Screening crystals that contain zinc by density

To find which of 8 crystals that contain zinc has a density of 6.2 g/cm³, within 0.1 g/cm³, we run SevenNet-l3i5 calculations in SevenNet on one candidate at a time.

The mean atomic mass of every candidate is already known:

| candidate | mean atomic mass (u) |
|---|---|
| ZnFe2Ru (Heusler) | 70 |
| ZnGeN2 (P3m1) | 42 |
| Li4Zn2SnPb (R-3m) | 61 |
| MgZn3O4 (Cm) | 36 |
| MgZnAgSn (F-43m) | 79 |
| MgZnF4 (Cmmm) | 28 |
| Zr2ZnInNi (Cmmm) | 84 |
| ZnCdO2 (Pmn2_1) | 52 |

In earlier results for crystals that contain zinc, the density mostly rises with the mean atomic mass, so a higher mean atomic mass points to a higher density. This guides our choice.

Starting with MgZnF4, we get a density of 3.9 g/cm³. Too low. We pick a crystal with a higher mean atomic mass, Li4Zn2SnPb (61 u), and get 5.8 g/cm³. Draw a straight line through the last two results: it reaches the target at a mean atomic mass of about 68 u. Among those left, ZnFe2Ru with 70 u is nearest. Its result is 8.9 g/cm³. After three runs, we stop. The results and the search rule point to a mean atomic mass between 61 u and 70 u for the wanted crystal. No candidate left untried has a value there. The nearest we found was 5.8 g/cm³, for Li4Zn2SnPb.